Among 12 crystals that contain selenium, one is sought whose formation energy equals −0.1254 eV/atom within 0.0300 eV/atom. Each candidate is calculated in turn with PBE in Quantum ESPRESSO.

For all candidates, the mean atomic mass is available in advance, as shown below.

| candidate | structure | mean atomic mass (u) |
|---|---|---|
| Zr2HfTiSe8 | Amm2 | 86.71 |
| Hg4SnTeSe4 | R3m | 136.46 |
| VMoSe4 | Cmmm | 77.13 |
| Pb3SeS2 | P3m1 | 127.45 |
| Sn2SeS | Pmm2 | 87.11 |
| PtMoSe4 | Cmmm | 101.15 |
| Ta2MoSe8 | Cmmm | 99.06 |
| CdPbSe2 | Pmn2_1 | 119.39 |
| Cd5HgTe4Se2 | P3m1 | 119.25 |
| Ge2Sn2Te3Se | Cm | 105.56 |
| Mg2Zn3Se2S3 | R3m | 49.89 |
| V2SeI2O | P4mm | 75.11 |

In earlier results for crystals that contain selenium, those with a higher mean atomic mass mostly had a higher formation energy. The search relies on this trend when choosing candidates. The calculation for Pb3SeS2, the first candidate, gives −0.4030 eV/atom. Because the last result is too low, the search moves to a crystal with a higher mean atomic mass, namely Hg4SnTeSe4 (136.46 u). The result is −0.1192 eV/atom. This crystal meets the target of −0.1254 eV/atom within the tolerance, and the search ends after two runs.